At what biaxial strain in the (001) plane does the volume per atom of Sn6Te3Se2S (C2/m) reach 27.27 Å³, to within 0.04 Å³? This question is addressed here by calculations with LDA in CP2K. The set of settings at which calculations were possible is limited to -1, 0, +1 and +2 %.

The search begins at +2 %, where the value obtained is 28.01 Å³.

At this stage the result is too high. It is known that stretching a crystal usually gives it more volume, and the search therefore moves to +1 %. This setting gives 27.76 Å³.

A straight line through the preceding two runs meets the target at approximately -1.0 %. Since -1 % is the nearest setting available, the calculation is made there, giving 27.25 Å³.

This value meets the target of 27.27 Å³ within the tolerance, so no further runs are required.